Which of 8 crystals of space group P-43m has a Debye temperature of 203 K, within 20 K, is settled here by calculating the candidates one after another with PBEsol in GPAW 26.7.0. For each candidate, the mean nearest-neighbour distance is already known from earlier calculations and is given in the following table.

| candidate | mean nearest-neighbour distance (Å) |
|---|---|
| Si4GeC3 | 1.995 |
| Ca4H7F | 2.327 |
| In4SbP3 | 2.591 |
| Cd4SeS3 | 2.537 |
| NbCu3S4 | 2.318 |
| Si5Ge3 | 2.380 |
| In4Sb3P | 2.674 |
| Ge3C5 | 1.770 |

Among crystals of space group P-43m, a larger mean nearest-neighbour distance has mostly gone with a lower Debye temperature in earlier results, and the choice of candidates follows this.

The first candidate is Ca4H7F, with a Debye temperature of 581 K. The result is too high, so the next candidate should have a larger mean nearest-neighbour distance: In4SbP3, at 2.591 Å, which gives 258 K. Linear estimation from the last two results gives a mean nearest-neighbour distance of about 2.636 Å. Of the remaining crystals, In4Sb3P, at 2.674 Å, lies nearest, and it yields 211 K. The tolerance is satisfied, which identifies this crystal as the one the search was looking for.